We determine, through calculations with rev-vdW-DF2 in VASP 6.6.1, the biaxial strain in the (0001) plane at which the minimum direct gap of MoSe2 (R3m) equals 1.449 eV within 0.007 eV. Runs were possible at -0.5, 0, +0.5 and +1 % and at no other settings, which limits the question to these points.

The first run, at +1 %, gives 1.400 eV.

With the first run at a limit of the range and its value too low, the search could move in one direction only. It turned next to +0.5 %, and the result was 1.448 eV.

This meets the target of 1.449 eV within the tolerance, and the search stops.